# Selecting from crystals of space group I-4m2 by minimum direct gap

Which of these 11 crystals of space group I-4m2 has a minimum direct gap of 1.320 eV, within 0.100 eV? We calculate the minimum direct gap with r2SCAN in the unnamed code, one candidate at a time. The following table gives the volume per atom for each candidate, as obtained in earlier calculations.

| candidate | volume per atom (Å³) |
|---|---|
| ScNbSiGeO8 | 10.8 |
| LaTaO4 | 16.2 |
| Cd3Hg2SeS4 | 26.3 |
| Al2CuAsTe2 | 25.8 |
| Ga2CuPSe2 | 21.3 |
| NbGaO4 | 12.1 |
| Al2In3Sb5 | 32.8 |
| Li2LuInO4 | 11.3 |
| MgHg4S5 | 25.3 |
| Al2CuAsS2 | 19.8 |
| LaTa2AgO7 | 14.8 |

Earlier results for crystals of space group I-4m2 show that those with a larger volume per atom mostly have a smaller minimum direct gap. We use this to guide the choice.

The first candidate is Al2In3Sb5, and its minimum direct gap comes out as 0.696 eV.

That is too low, so we turn to a crystal with a smaller volume per atom: Cd3Hg2SeS4, with 26.3 Å³. It gives 0.502 eV.

This is a reminder that volume per atom is only a guide. The result for Cd3Hg2SeS4 went the wrong way, and the search goes on. To bring the result up, we pick a crystal with a smaller volume per atom, namely Ga2CuPSe2 at 21.3 Å³. The calculation gives 0.563 eV.

The result is below the target, so the next candidate should have a smaller volume per atom. We take LaTaO4, whose volume per atom is 16.2 Å³, and get 3.511 eV.

Fitting a straight line through the last two points, we aim for a volume per atom of about 20.0 Å³. That leads us to Al2CuAsS2 (19.8 Å³), which gives 1.306 eV.

This result agrees with 1.320 eV within the tolerance, and the search ends with this crystal after five runs.